Problem: at which share of Ba replaced by Sr does the lattice parameter a of BaNiO2 (Cmcm) reach 5.509 Å, within 0.008 Å? We answer this with PBEsol calculations in VASP. Calculations are available only at the following settings: 0, 25, 50, 75 and 100 %.

Starting at 100 %, the calculation yields 5.460 Å.

Since the opening run sat at an end of the available settings and fell short of the target, the search can move in one direction only. The next candidate is 50 %, which yields 5.551 Å.

Drawing a straight line through the last two points gives an estimate of about 73 %. We run the nearest setting, 75 %, and get 5.509 Å.

Here the result meets the target within the tolerance, and the search is complete after three runs.